**The effective hole mass of crystals of three elements and the search for a wanted value**

Which of 11 crystals of three elements has an effective hole mass of 0.868 mₑ, within 0.040 mₑ? To answer this, vdW-DF3-opt2 calculations are run in Quantum ESPRESSO on one candidate after another.

The band gap of each candidate, known from earlier calculations, is listed in the table below.

| candidate | band gap (eV) |
|---|---|
| ZnMoO4 (I4_1/a) | 1.559 |
| SiPb2O4 (I4/mmm) | 1.481 |
| Zn2BeS3 (Imm2) | 2.787 |
| Si5SnN8 (I-4) | 3.111 |
| Ge3Te2Se (P3m1) | 0.568 |
| MgSc2Se4 (R-3m) | 1.450 |
| Ge2As2O (Cmc2_1) | 0.375 |
| ZnSn3O4 (Amm2) | 0.848 |
| AlGeTe3 (P-31m) | 0.838 |
| ScAlO3 (R3c) | 4.732 |
| Al4PN3 (Pm-3m) | 0.595 |

Among crystals of three elements, earlier results show that those with a larger band gap mostly also have a larger effective hole mass. This trend guided the choice of candidates.

The first candidate is AlGeTe3, and its effective hole mass comes out as 0.308 mₑ. As this is below the target, the next candidate is SiPb2O4, whose band gap of 1.481 eV is larger. Its calculation yields 0.841 mₑ. This value meets the target within the tolerance, so this crystal is the one being looked for.